Which of the crystals of space group P4/mmm reaches a given effective electron mass

The runs below search 10 crystals of space group P4/mmm for one whose effective electron mass is 0.731 mₑ, allowing 0.020 mₑ either way. Each run covers one candidate and uses r2SCAN in VASP 6.6.1. Listed below is the band gap for each candidate, known from calculations carried out earlier.

```
candidate   band gap (eV)
HfGeSO2               0.8
ZrTi2Ge3O9            1.1
NaLaAsI               0.5
Sr3Hf2TiO9            2.3
CaHfAl2O6             2.6
Mg3ZnSe4              0.8
KNaTa2O6              2.7
Ag2ClF                0.7
LaYIn2O6              2.1
Ba3Zr2TiO9            2.2
```

Among crystals of space group P4/mmm, earlier results suggest that a larger band gap mostly goes with a larger effective electron mass. The search uses this to choose the next candidate. For the first candidate, NaLaAsI, the calculation gives 0.203 mₑ. That is below the target. The next candidate therefore has a larger band gap: Sr3Hf2TiO9, at 2.3 eV, which gives 0.738 mₑ. With this result the search is complete. It took two runs in total.